# Strain along [010] under uniaxial stress and the density of Al5CoNi3Ru (Amm2)

Calculations with PET-OMat-S in UPET 0.3.1 were run to find the strain along [010] under uniaxial stress that brings the density of Al5CoNi3Ru (Amm2) to 6.28 g/cm³, within 0.01 g/cm³. Calculations can only be run at -3, -1.5, 0, +1.5 and +3 %.

The search begins at 0 %, which gives 6.36 g/cm³. So far the value is too high. Since stretching a crystal usually lowers its density, the next setting lies on the side that corrects this, and +1.5 % gives 6.32 g/cm³.

According to a straight line through the last two runs, about +3.0 % should meet the target. The run at +3 %, the closest setting, gives 6.28 g/cm³. The target is reached at +3 %, with 6.28 g/cm³.